r2SCAN calculations in the unnamed code are used to find the biaxial strain in the (11-20) plane that gives KNbO3 (R3m) an electronic permittivity of 5.083. A result within 0.020 counts as a match. The choice of setting is limited to -2, -1, 0, +1 and +2 %.

The first calculation is done at 0 %. It gives 4.875. This falls short of the target. To learn which way the value moves, the next run is at +1 %. The result is 4.766. The last two points, joined by a straight line, meet the target at about -1.9 %. The closest setting on offer is -2 %. There the value is 5.070. The result meets the target within the tolerance. No further runs are needed.